This report tracks a search for the biaxial strain in the (100) plane that brings the minimum direct gap of LuScSi2O7 (C2) to 5.261 eV within 0.030 eV, using r2SCAN in the unnamed plane-wave code. Only the settings 0, +1.2, +2.4 and +3.6 % are available for runs.

The first run, at 0 %, gives 5.377 eV.

Since the first run, at an extreme setting, came out too high, settings on only one side are left. Next: +1.2 %, giving 5.320 eV.

A straight line through the last two runs reaches the target at about +2.4 %. The nearest available setting, +2.4 %, gives 5.169 eV.

Outcome: no suitable setting. The results for the neighbours +1.2 % and +2.4 % enclose 5.261 eV, both outside the tolerance. +1.2 % is closest, giving 5.320 eV. The line through both results meets the target at roughly +1.7 %.